## Finding the pressure that gives Ba2TiRuO6 (P4/mmm) the wanted lattice parameter a

At which pressure does the lattice parameter a of Ba2TiRuO6 (P4/mmm) come to 4.016 Å, within 0.002 Å? Calculations with CHGNet 0.3.0 in the chgnet package answer this. Keep in mind that calculations are possible at 0, 2, 4 and 6 GPa only.

The first run, at 0 GPa, gives 4.045 Å.

So far the result is too high, and it is known that pressure usually shortens the lattice parameters. The search therefore continues with 4 GPa and obtains 4.016 Å.

That is close enough to 4.016 Å to lie within the tolerance, so the search stops after two runs.